## Which pressure gives ZrTi2N3 (P-3m1) the wanted lattice parameter a

The question is at which pressure the lattice parameter a of ZrTi2N3 (P-3m1) reaches 3.0763 Å, within 0.0020 Å. I answered it with PET-OMat-S calculations in UPET. We can only run the calculations at 0, 2.5, 5 and 7.5 GPa.

I started at 7.5 GPa, which gives 3.0669 Å. The value so far is too low. Since pressure usually shortens the lattice parameters, the next run was 2.5 GPa, which gave 3.0865 Å. A linear estimate through the last two runs gives about 5.1 GPa. 5 GPa is the nearest setting there, with 3.0765 Å. This meets the target of 3.0763 Å within the tolerance, and the search stops after three runs.

For reference, the full list of runs, oldest first:

\begin{tabular}{lr}
\hline
pressure (GPa) & a (Å) \\
\hline
7.5 & 3.0669 \\
2.5 & 3.0865 \\
5 & 3.0765 \\
\hline
\end{tabular}